The aim was to find, among 13 cadmium-doped crystals, one whose maximum gap near the Fermi level is 5.171 eV to within 0.200 eV, calculating candidates one after another with r2SCAN in VASP.

From earlier calculations, the candidates have the following values of distance to the site's neighbours.

\begin{tabular}{lrrr}
\hline
candidate & crystal structure & defect & mean distance to neighbours (Å) \\
\hline
AlGa2InO6 & R3 & Cd-doped, cell of 40 atoms & 2.20 \\
Al2O3 & R3m & Cd-doped, cell of 35 atoms & 2.08 \\
MgCO3 & R-3c & Cd-doped, cell of 40 atoms & 2.27 \\
Al3As2P & Imm2 & Cd-doped, cell of 30 atoms & 2.58 \\
BiVO4 & I4\_1/amd & Cd-doped, cell of 36 atoms & 2.45 \\
AlS & – & Cd-doped, sheet, cell of 36 atoms & 2.58 \\
MgCu2GeTe4 & I-42m & Cd-doped, cell of 32 atoms & 2.81 \\
AlGaIn2P4 & P-4m2 & Cd-doped, cell of 32 atoms & 2.54 \\
AlGaAsP & R3m & Cd-doped, cell of 28 atoms & 2.57 \\
Tl2SnAs2S6 & P-3 & Cd-doped, cell of 33 atoms & 2.54 \\
NaCrSe2 & R-3m & Cd-doped, cell of 28 atoms & 2.90 \\
Al2SiO5 & P-1 & Cd-doped, cell of 32 atoms & 2.16 \\
Al3Ga2In3N8 & P3m1 & Cd-doped, cell of 48 atoms & 2.22 \\
\hline
\end{tabular}

Among cadmium-doped crystals, a larger distance to the site's neighbours has mostly gone with a smaller maximum gap near the Fermi level in earlier results, and this guides which candidate to try.

The first candidate is Cd-doped AlS, whose maximum gap near the Fermi level comes out as 1.496 eV.

The result is under the target, so the next choice was Cd-doped Al2SiO5, with its smaller distance to the site's neighbours of 2.16 Å. It gives 5.236 eV.

This lies within the tolerance around the target of 5.171 eV, so this crystal is the one sought, found after two runs.